### Searching crystals that contain yttrium for a wanted formation energy

Among 12 crystals that contain yttrium, we looked for one with a formation energy of -3.1964 eV/atom, within 0.1000 eV/atom. The formation energy was calculated with PBE in the unnamed code, candidate by candidate.

The mean nearest-neighbour distance of every candidate was already known from earlier calculations. Here they are.

| candidate | mean nearest-neighbour distance (Å) |
|---|---|
| LaLuY2O6 (P3m1) | 2.31 |
| LuYTa2O8 (C2) | 1.97 |
| YNbBe2Si2 (P-3m1) | 2.38 |
| YAlInN3 (P-3m1) | 2.26 |
| YTiAl2O6 (Imm2) | 1.93 |
| YInN2 (I4/mmm) | 2.36 |
| Y3Ti3Al2C2 (P4mm) | 2.36 |
| Y2ScAl3N6 (C2/m) | 2.15 |
| Y2InPb5 (I4/mmm) | 3.42 |
| LaY2GaO6 (P3m1) | 2.23 |
| Y3ScAl2N6 (C2) | 2.17 |
| Y5Si3C (P6_3/mcm) | 2.77 |

Earlier results for crystals that contain yttrium showed a pattern. Those with a larger mean nearest-neighbour distance mostly had a higher formation energy. This guided the choice. YNbBe2Si2 was calculated first. The formation energy was -0.5603 eV/atom. Too high. The next candidate needed a smaller mean nearest-neighbour distance. LuYTa2O8 had 1.97 Å and gave -3.2294 eV/atom. The crystal matched the target. We stopped here.